Searching crystals of the WC type for a target Young's modulus

Among 15 crystals of the WC type, we searched for one with a Young's modulus of 307 GPa, within 20 GPa, calculating the Young's modulus with PBEsol in the unnamed plane-wave code for one candidate at a time.

The formation energy of each candidate, known from earlier calculations, is listed below.

| candidate | formation energy (eV/atom) |
|---|---|
| TaP | -1.0275 |
| AuRu | 0.5150 |
| CuAg | 0.1378 |
| WC | -0.2491 |
| NbC | -0.2059 |
| NbN | -1.3310 |
| GaP | 0.0677 |
| RhW | -0.0832 |
| MoC | -0.2274 |
| TaN | -1.3333 |
| WP | -0.4991 |
| HfN | -1.4796 |
| CuRh | 0.1137 |
| CoRh | 0.0683 |
| AuPt | 0.0535 |

Candidates were chosen according to earlier findings for crystals of the WC type, in which a higher formation energy mostly accompanied a lower Young's modulus. The first candidate was GaP, with a calculated Young's modulus of 81 GPa. The value lay below the target, and the search moved to a lower formation energy. The candidate TaP, with a formation energy of -1.0275 eV/atom, gave 331 GPa. To lower the result, we selected WP, whose formation energy of -0.4991 eV/atom was higher, and obtained 383 GPa. The value for WP did not follow the rule of thumb and lay further from the target. The formation energy alone thus did not decide the outcome, and the search proceeded. As the result was too high, WC followed, with a higher formation energy of -0.2491 eV/atom. It gave 719 GPa. Contrary to the guiding tendency, the result for WC moved away from the target. Factors other than the formation energy evidently played a role, and the search continued. Since the value exceeded the target, the next candidate was chosen with a higher formation energy. The calculation for AuPt (0.0535 eV/atom) yielded 158 GPa. A straight line through the last two results placed the target at a formation energy of about -0.0269 eV/atom. Of the remaining candidates, RhW came closest, with -0.0832 eV/atom, and gave 315 GPa. This crystal was therefore identified as the one sought, and the search ended after six runs.